Wanted is the strain along [010] under uniaxial stress at which the volume per atom of TiSeS (I2_12_12_1) comes to 26.109 Å³, give or take 0.020 Å³. The answer comes from calculations with PET-MAD-S 1.6+D3(BJ) in UPET. Runs are possible only at -1, 0, +1 and +2 %.

The first run is at +1 % and gives 26.422 Å³. So far the value is too high. It is known that stretching a crystal usually gives it more volume. This points to 0 % as the next setting. The result is 26.258 Å³. A straight line through the last two runs reaches the target near −0.9 %. The nearest available setting is −1 %, which gives 26.095 Å³. This is within the tolerance of the target. The search ends with three runs in total.